## Selecting a crystal with a prescribed density from crystals of space group P4mm that contain tellurium

To find a density of 5.768 g/cm³ within 0.200 g/cm³ among 12 crystals of space group P4mm that contain tellurium, the candidates are calculated one by one with PBE in the unnamed code.

For all candidates, the mean atomic mass is already available, as listed below.

| candidate | mean atomic mass (u) |
|---|---|
| PbTe | 167.40 |
| Be3TeO2 | 31.11 |
| HfW2Te2 | 160.27 |
| Nb3MoTe2 | 104.98 |
| TiTe3Se | 101.93 |
| LaTe4 | 129.86 |
| PtTeSe3 | 111.92 |
| ScBiTe3S | 111.47 |
| BiTe | 168.29 |
| Bi2Te2O3 | 103.02 |
| Be3Te2Se | 60.20 |
| Na3ScTe | 48.31 |

Among crystals of space group P4mm that contain tellurium, a higher mean atomic mass mostly goes with a higher density, according to earlier results. The search makes use of this.

The calculation for Be3Te2Se, taken first, yields 4.203 g/cm³. Too low a value calls for a higher mean atomic mass, so TiTe3Se (101.93 u) follows. It gives 3.851 g/cm³. Contrary to the rule of thumb, TiTe3Se lies further from the target than the previous candidate. Other factors besides the mean atomic mass evidently matter, and the search goes on. Because the result is too low, LaTe4 is calculated next. Its mean atomic mass of 129.86 u is higher, and it yields 5.833 g/cm³. This is the crystal that was looked for, and the search ends.